The question here is at which strain along [0001] under uniaxial stress the band gap of GaIn3O6 (R3) reaches 1.042 eV, within 0.005 eV. We answer it with vdW-DF-cx calculations in SIESTA. Structural relaxation had been done separately, with PBE, prior to the calculations reported here. Only the settings -2.4, -1.2, 0, +1.2 and +2.4 % were available for the runs.

We begin at 0 %, which yields 1.077 eV. This is too high, and a single run does not show which way to go. A second run at −1.2 % gives 1.099 eV. From a straight line through the latest two values, the target falls at roughly +1.9 %. Running the nearest setting, +2.4 %, gives 1.000 eV. Drawing a straight line through the two most recent points gives roughly +0.9 % for the target. The closest setting we can use is +1.2 %, and it yields 1.044 eV. Since this matches the target of 1.042 eV within the tolerance, no further runs are needed.

The table below lists all runs described above, in the order in which they were made.

| strain (%) | band gap (eV) |
|---|---|
| 0 | 1.077 |
| −1.2 | 1.099 |
| 2.4 | 1.000 |
| 1.2 | 1.044 |